The question was which of these 11 films that contain cadmium has an electron affinity of 4.329 eV, give or take 0.050 eV. I ran the candidates one by one with SCAN in VASP 6.6.1. All crystal structures come from an earlier relaxation with PBEsol. The table lists the band gap of every candidate. These values come from earlier calculations.

\begin{tabular}{lrrr}
\hline
candidate & crystal structure & film & band gap (eV) \\
\hline
Zn4CdSe5(11-20) & R3m & 4.0 Å & 2.6 \\
CdTe(11-20) & wurtzite & 11.5 Å & 1.8 \\
Zn2Cd2TeS3(11-20) & – & 8 Å, Te at the surface & 2.6 \\
CdZnS2(11-20) & – & 8 Å, S at the surface & 2.6 \\
CdPbO2(010) & P2\_1/m & 8.0 Å & 2.4 \\
Cd2P3I(001) & C2/c & 3.7 Å & 1.6 \\
Cd5Se2S3(11-20) & R3m & 8.4 Å & 1.9 \\
CdPbS2(10-10) & R-3m & 6.9 Å & 1.4 \\
CdSiN2(11-20) & R3m & 9.4 Å & 0.6 \\
Cd2SnO4(010) & – & 10 Å, Cd at the surface & 1.1 \\
Zn2Cd3Se2S3(11-20) & R3m & 8.1 Å & 2.2 \\
\hline
\end{tabular}

The choice follows a trend seen for films that contain cadmium: where the band gap is larger, the electron affinity is mostly smaller. I started with CdPbO2(010), which gave 2.994 eV. The result was below the target. So I went to a smaller band gap and chose Cd2SnO4(010) (1.1 eV). That gave 5.099 eV. Drawing a straight line through the last two points gives a band gap of roughly 1.6 eV. Cd2P3I(001), at 1.6 eV, is the nearest one left. It gave 3.469 eV. A linear estimate from the last two results points to a band gap near 1.3 eV. The closest remaining candidate is CdPbS2(10-10) (1.4 eV). The result was 4.296 eV. That matches 4.329 eV within the tolerance. This is the one. It took four runs.